We look for the pressure that gives CaTi2PbO6 (P4/mmm) a volume per atom of 11.998 Å³, within 0.010 Å³, using PBE calculations in Quantum ESPRESSO 7.5. Runs can only be set up at the following settings: 0, 1.5, 3 and 4.5 GPa.

We start at 0 GPa and obtain 12.098 Å³. So far the result is too high, and it is known that pressure lowers the volume per atom. The search therefore continues with 3 GPa and obtains 11.898 Å³.

Next, a linear estimate from the last two runs gives about 1.5 GPa, so the run is made at 1.5 GPa. It gives 11.996 Å³. This result lies within the tolerance, and the search ends here.

To summarise, the next table shows all of these runs in the order they were performed.

```
pressure (GPa)  volume per atom (Å³)
0                             12.098
3                             11.898
1.5                           11.996
```